Here is how I searched the 11 crystals that contain nickel for one with a formation energy of -0.880 eV/atom, to within 0.020 eV/atom. Each formation energy was calculated separately with PBEsol in SIESTA 5.4.2. For every candidate the mean atomic mass was already available, as the table below shows.

```
candidate,mean atomic mass (u)
MnNiGe (P6_3/mmc),62
Ni3Au (Pmmm),93
FeNiO2 (C2/m),37
Fe5Ni3 (C2),57
NiPd (P6/mmm),83
Co3NiRuSi10 (Imm2),41
NiCu7 (Fm-3m),63
CoNiMo2 (Pmmm),77
CoNiAs2 (P-3m1),67
CoNi2PdSi8 (Cm),42
Ni8WMo (P4/m),75
```

Since earlier results for crystals that contain nickel show that a higher mean atomic mass mostly comes with a higher formation energy, I let this guide the choice.

1. To begin with I took MnNiGe, which gave -0.237 eV/atom.
2. Being too high, the result pointed to a crystal with a lower mean atomic mass. That was FeNiO2, at 37 u, with a result of -0.879 eV/atom.

That makes this crystal the one being looked for, and the search stops here.